**Screening crystals that contain silver by electron mean free path at 300 K**

We look for an electron mean free path at 300 K of 6.0 nm, within 0.4 nm, among 8 crystals that contain silver. One crystal is calculated at a time. The method is PBEsol, and the program is the unnamed code. Earlier calculations give the Fermi velocity for every candidate. They are listed here.

```
candidate,structure,mean Fermi velocity (×10⁵ m/s)
Al3Ag,Cmmm,10.568
Al2NiAg,Heusler,10.536
ScAg2,I4/mmm,5.204
TiCuAg,P3m1,3.371
Ag2RhIr,P3m1,3.930
LiAg,WC type,9.803
TiAlAg,I4mm,3.787
InAgAuSb,P3m1,9.654
```

Among crystals that contain silver, a higher Fermi velocity usually goes with a longer electron mean free path at 300 K. The search uses this to pick the next candidate.

The search starts with ScAg2. The result is 19.0 nm. This is too high. So a crystal with a lower Fermi velocity is next: TiCuAg, with 3.371 ×10⁵ m/s. It gives 2.9 nm. The linear estimate for the Fermi velocity is about 3.724 ×10⁵ m/s. Of the remaining crystals, TiAlAg is closest, at 3.787 ×10⁵ m/s. The value is 11.4 nm. Result: none found. The Fermi velocity sought lies between 3.371 ×10⁵ m/s and 3.787 ×10⁵ m/s, judging by the search rule and the data gathered. Every candidate inside that window has already been tried. The best result belongs to TiCuAg, at 2.9 nm.